# Search over biaxial strain in the (0001) plane for a target mean nearest-neighbour distance of SiGe4Sn3 (R3)

The biaxial strain in the (0001) plane giving a mean nearest-neighbour distance of 2.567 Å ± 0.001 Å for SiGe4Sn3 (R3) is sought. Runs are made with PBE in GPAW 26.7.0. Calculations can be carried out at -1, 0, +1 and +2 % and at no other settings.

The search begins at 0 %, which gives 2.557 Å. The value so far is too low. Since stretching a crystal usually moves its atoms apart, the next setting was taken on the side this indicates: +2 %, which gave 2.577 Å. By a straight line through the two latest results, the target lies at about +1.0 %. The run at +1 %, nearest to it, gives 2.567 Å. This is within the tolerance, and the search ends.